At which share of Ba replaced by Sr does the band gap of BaSnO3 (cubic perovskite) come to 2.14 eV, to within 0.03 eV? Calculations with HSE06@PBE in GPAW are used to find out. Structures were taken from a prior relaxation with PBE. Runs are limited to 0, 33.3, 66.7 and 100 %.

At 33.3 %, the calculated value is 2.35 eV. The value lies above the target. To fix the direction, a further run at 66.7 % is made. It gives 2.55 eV.

Since the step increased the deviation, the setting is moved to the other side, to 0 %, giving 2.16 eV. The result is within the tolerance, so no further runs are needed. Total: three runs.